Our target is a band gap of 2.156 eV, with a tolerance of 0.100 eV, somewhere among 10 crystals of space group I-4. We calculate the candidates one by one with PBE in GPAW 26.7.0.

For each candidate, the volume per atom is already available from earlier calculations. The values are as follows.

| candidate | volume per atom (Å³) |
|---|---|
| KGe2BiP4 | 24.636 |
| NaGe2BiP4 | 24.106 |
| Ca2MgGe2Pb | 28.945 |
| SiGeS4 | 24.255 |
| Al5AsP4 | 21.426 |
| LiGe2BiP4 | 23.603 |
| BaSrHfTiO6 | 13.599 |
| AlGa4As5 | 23.905 |
| InTlCu2Se4 | 26.041 |
| AlAsO4 | 16.996 |

The search is guided by a trend seen in earlier results for crystals of space group I-4. Those with a larger volume per atom mostly have a smaller band gap. We start with InTlCu2Se4, which gives 0.000 eV. The result is below the target. We move to a crystal with a smaller volume per atom, Al5AsP4 at 21.426 Å³, and obtain 1.586 eV. The target lies above this result, so the search continues with AlAsO4, which has a smaller volume per atom of 16.996 Å³. It yields 4.262 eV. For a target of 2.156 eV, the results so far and the search rule place the required volume per atom between 16.996 Å³ and 21.426 Å³. None of the candidates not yet tried has a volume per atom in that window, so the search ends without a match after three runs. The best result was 1.586 eV, found for Al5AsP4.